## Biaxial strain in the (110) plane as a control on the density of TiS2 (Fd-3m)

The task was to find the biaxial strain in the (110) plane that brought the density of TiS2 (Fd-3m) to 3.35 g/cm³, within 0.01 g/cm³. Calculations were done with GFN1-xTB in tblite. Only the settings -2, -1, 0, +1 and +2 % were accessible to the calculations.

Starting at +1 %, we obtained 3.25 g/cm³. So far the value had been too low. As stretching a crystal usually lowers its density, the search continued at -1 %, where the result was 3.35 g/cm³. That result lay close enough to the target of 3.35 g/cm³, so no further runs were made.